The question was at which biaxial strain in the (0001) plane GeSn2Se3 (P-3m1) would have a volume per atom of 25.86 Å³, to within 0.02 Å³. Calculations with MACE-MPA-0 in MACE 0.3.16 were used to answer it. Because runs were possible at -2.25, -1.5, -0.75 and 0 % only, the search was restricted to this set of settings.

The first setting tried was -2.25 %, and the result was 25.38 Å³.

At this point the value was too low. From physics, stretching a crystal usually gives it more volume. Following this, -0.75 % was run next and gave 25.71 Å³.

The last two runs, joined by a straight line, pointed to about -0.07 %. Since the nearest available setting was 0 %, the run was made there. It gave 25.86 Å³.

This was within the tolerance of the target, so the search ended.

Every calculation mentioned so far is shown in the table below, listed in the order in which it was run.

| strain (%) | volume per atom (Å³) |
|---|---|
| -2.25 | 25.38 |
| -0.75 | 25.71 |
| 0 | 25.86 |